Exercise: which of 12 crystals of three elements has a band gap of 5.02 eV, within 0.10 eV? The band gap is calculated one candidate at a time with TPSSh in VASP 6.6.1. Before the calculations, each structure was relaxed using HSE06. For all candidates, the mean atomic mass is available beforehand:

```
candidate          mean atomic mass (u)
K3SbO4 (P-43n)                    37.88
ZrZnO3 (I4/mcm)                   40.92
SrZrO3 (I4/mcm)                   45.37
GaAgO2 (P6_3/mmc)                 52.40
K5Li3O4 (P-43m)                   23.36
Si2SnO6 (C222)                    30.10
SiC2N4 (Pn-3m)                    15.45
AuIrS2 (R-3m)                    113.33
AuIrTe2 (R-3m)                   161.10
AuIrSe2 (R-3m)                   136.78
AlAgO2 (P6_3/mmc)                 41.71
KLi7O4 (P-43m)                    12.64
```

Earlier results for crystals of three elements show that those with a higher mean atomic mass mostly have a smaller band gap. This guides the choice of the next candidate.

Start with AuIrTe2. The result is 0.67 eV.

This is too low, so a crystal with a lower mean atomic mass is tried next: Si2SnO6, whose mean atomic mass is 30.10 u. It gives 4.72 eV.

The line through the two most recent results reaches the target near a mean atomic mass of 20.40 u. We take K5Li3O4 (23.36 u) and obtain 3.10 eV.

Contrary to the expected trend, K5Li3O4 lies further from the target. The mean atomic mass alone does not decide the outcome, and we proceed. Since that falls short, we go for a lower mean atomic mass. KLi7O4, with a mean atomic mass of 12.64 u, gives 5.03 eV.

The condition is satisfied, and the search is complete after four runs.